# Crystals of four elements: screening by minimum direct gap

Which of 8 crystals of four elements has a minimum direct gap of 1.659 eV, within 0.080 eV? Candidates are calculated one at a time with PBE in GPAW 26.7.0. Relaxation of the structures was done separately, with LDA, ahead of these runs. Candidates and their known mean atomic mass:

| candidate | structure | mean atomic mass (u) |
|---|---|---|
| Sr4SiIBr3 | P-43m | 82.8 |
| Cd2GeSnO6 | R3 | 51.2 |
| Al6Sb2As3P | Pmm2 | 55.1 |
| CaPt3PbO8 | R3m | 73.9 |
| ZrHf2Pb3O9 | P4/mmm | 80.9 |
| TaAlSi2O8 | I-4m2 | 32.7 |
| MgCd2HgTe4 | Pm | 120.0 |
| Ca2ZrPbO6 | P4/mmm | 47.5 |

Guiding the choice: in earlier results for crystals of four elements, those with a higher mean atomic mass mostly had a smaller minimum direct gap. First candidate: Ca2ZrPbO6, with a minimum direct gap of 2.724 eV. Above target, so the next pick is CaPt3PbO8, whose mean atomic mass, 73.9 u, is higher. Result: 0.697 eV. The two most recent results, joined by a straight line, point to a mean atomic mass of roughly 61.4 u. Al6Sb2As3P, with 55.1 u, is the nearest remaining candidate, and its calculation gave 0.849 eV. The result lies below the target, so the search moves to a lower mean atomic mass. Cd2GeSnO6, at 51.2 u, gives 1.618 eV. Close enough to 1.659 eV. This crystal is the one, found after four runs.